# Selection of a crystal by band gap from crystals that contain lithium

Which of 11 crystals that contain lithium has a band gap of 6.7 eV, within 0.3 eV? The band gap is calculated with MS2 in GPAW, one candidate at a time.

Each candidate has a mean nearest-neighbour distance from earlier calculations. These are listed below.

| candidate | mean nearest-neighbour distance (Å) |
|---|---|
| LiI (wurtzite) | 2.7641 |
| LiAu (CsCl type) | 2.6576 |
| LiBr (wurtzite) | 2.5264 |
| BaLiP (P-6m2) | 2.8265 |
| Li2S (antifluorite) | 2.4567 |
| LiCl (wurtzite) | 2.3581 |
| Li4SeS (P4/mmm) | 2.5001 |
| LiIn2Ge (F-43m) | 3.0198 |
| Li2GaPd (F-43m) | 2.6114 |
| BaLiF3 (cubic perovskite) | 2.1580 |
| Li3BrCl2 (P-6m2) | 2.5984 |

Earlier results for crystals that contain lithium show that those with a larger mean nearest-neighbour distance mostly have a smaller band gap. This guides the choice of candidates.

The first candidate is Li4SeS. Its band gap comes out as 3.4 eV. The result falls short of the target. Next comes LiCl, whose mean nearest-neighbour distance is smaller at 2.3581 Å. Result: 6.8 eV. This matches 6.7 eV within the tolerance. The search ends here.